Calculations with PBEsol, run in Quantum ESPRESSO, are used to locate the share of As replaced by N at which the volume per atom of GaAs (zinc blende) comes to 19.33 Å³, with a tolerance of 0.60 Å³. Calculations are available at 0, 25, 50, 75 and 100 % and at no other settings.

At 75 %, the starting point, the result is 13.83 Å³. Because one result cannot indicate the direction, and this one lies below the target, a second point at 50 % is calculated. It comes out at 16.41 Å³. A straight line through the last two runs reaches the target at about 22 %. The nearest available setting is 25 %, which gives 19.36 Å³. Here the result agrees with the target of 19.33 Å³ to within the tolerance, and the search closes after three runs.